# Crystals that contain barium screened by mean nearest-neighbour distance

This search looked among 9 crystals that contain barium for one with a mean nearest-neighbour distance of 2.2124 Å, within 0.0400 Å. Candidates were calculated one after another using PBE in VASP.

The following table lists the mean atomic mass of each candidate, which was known before any calculation.

```
candidate     structure  mean atomic mass (u)
BaLaAl2Ge2         Pmm2                  79.2
BaHfMn2O6            R3                  52.2
BaZrAl2O6           R32                  37.9
BaNaP             P-62m                  63.8
Ba2SrZrTi2O9       Cmmm                  46.2
Ba2SeO           P4/mmm                  92.4
CsBaBr2Cl        P4/mmm                  93.1
BaTiSi3O9         P-6c2                  29.5
Ba2TiSnO6        P4/mmm                  53.7
```

Earlier results for crystals that contain barium showed that those with a higher mean atomic mass mostly had a larger mean nearest-neighbour distance. This guided the choice of candidates.

1. First, BaHfMn2O6 was calculated, giving 2.0449 Å.
2. To raise the value, a higher mean atomic mass was needed. Ba2TiSnO6, with a mean atomic mass of 53.7 u, came next and gave 2.1909 Å.

The search ended here, since this crystal was the one being looked for.